The task is to find the strain along [010] under uniaxial stress at which BaSrTi2O6 (Amm2) has a minimum direct gap of 2.374 eV, to within 0.020 eV. The calculations use rev-vdW-DF2 in CP2K 2026.2. These calculations start from structures relaxed with PBE. Only the settings -1.5, 0, +1.5 and +3 % are available for runs.

The search begins at +1.5 %, with a result of 2.098 eV. This is too low, and one run does not show which way to go. A second run at 0 % gives 2.195 eV.

The last two runs define a line that meets the target near -2.8 %. Running at -1.5 %, the nearest setting, gives 2.388 eV. This falls within the tolerance. The search is complete after three runs.